We want to find the number of layers that brings the band gap of WTe2 (R3m) to 1.970 eV, within 0.010 eV. The band gap is calculated with PBE0@PBE, using GPAW. Structural relaxation was done in advance with rVV10, and these calculations start from the relaxed structures. The available settings are limited to 1, 2, 3 and 4 layers, and no runs are possible between or beyond them.

The first run, at 1 layer, gives 2.193 eV. The starting setting sat at the edge of what is available, and the value it produced is too high. That leaves only settings on one side. Running 2 layers next gives 2.114 eV. The result moved toward the target but did not reach it. Continuing in the same direction, the run at 4 layers gives 1.968 eV. With this result inside the tolerance, the search for 1.970 eV is complete after three runs.